This search looks for an effective electron mass of 0.36 mₑ, within 0.01 mₑ, among 9 crystals that contain aluminium. Each candidate is calculated in turn with WC in GPAW. The geometries come from an earlier relaxation with PBEsol. For each candidate, the minimum direct gap is known from previous calculations. These values are shown below.

| candidate | structure | minimum direct gap (eV) |
|---|---|---|
| AlGaO3 | R3m | 2.9 |
| AlGaBP3 | P3m1 | 1.1 |
| Al2O3 | R-3c | 6.1 |
| Ga3AlN4 | P3m1 | 2.4 |
| LuAlGa2O6 | R3 | 3.3 |
| AlGa2InO6 | R3 | 2.8 |
| AlIn2As2P | P3m1 | 0.4 |
| Al3InO6 | R3 | 3.7 |
| Al2GaInN4 | P-42m | 1.9 |

Among crystals that contain aluminium, those with a larger minimum direct gap mostly have a larger effective electron mass, according to earlier results. The search uses this trend. The search begins with Ga3AlN4. Its effective electron mass is 0.21 mₑ. The result undershoots. A larger minimum direct gap should help, so we take Al3InO6 (3.7 eV). It returns 0.36 mₑ. This crystal is therefore the one sought, and the search ends.